Our target is an elastic constant C12 of 61.9 GPa, within 7.0 GPa, among 10 crystals that contain platinum. Candidates are calculated one at a time with PBE in VASP. The formation energy of each candidate is known from earlier calculations and is listed below.

```
candidate	structure	formation energy (eV/atom)
Rb2PtSi2	P-3m1	-0.0534
Ag3Pt	Cu3Au type	0.0079
Mn3Pt	Cu3Au type	-0.0526
NiPt2	fluorite	0.2137
Zr3PtS8	R-3m	-1.1643
CsRbPtBr3Cl3	R3m	-1.2081
Pd3Pt	Cu3Au type	-0.0202
LaPt2Sn	P4/mmm	-0.7442
Fe2Co2NiPt	P4/mmm	-0.0195
LaPtBi	half-Heusler	-1.0451
```

Among crystals that contain platinum, a higher formation energy has mostly gone together with a higher elastic constant C12 in earlier results. This trend guides which candidate we try next.

For Zr3PtS8, the first candidate, we obtain 23.7 GPa. Since the value is too low, the next candidate should have a higher formation energy. We chose LaPt2Sn, with −0.7442 eV/atom, and found 90.1 GPa. From a linear estimate based on the last two results, the target corresponds to a formation energy near −0.9226 eV/atom. The closest remaining candidate is LaPtBi (−1.0451 eV/atom), which yields 49.8 GPa. In short, the search comes up empty. Judging by the results so far and the rule we followed, the wanted crystal should have a formation energy between −1.0451 eV/atom and −0.7442 eV/atom, but the candidates not yet computed all lie outside this range. The closest value we obtained was 49.8 GPa, for LaPtBi.